The question is at which strain along [001] under uniaxial stress the transverse strain of YZn (CsCl type) reaches −0.52 %, within 0.10 %. I answered it with PBEsol calculations in the unnamed plane-wave code. The setup allows runs at -3, -1.5, +1.5 and +3 % and at no other settings.

I started at +3 %, which gives −1.14 %. The value so far is too low. Since a crystal that is stretched in one direction usually shrinks across it, the next run was +1.5 %, which gave −0.56 %. This lies within the tolerance of the target, which ends the search.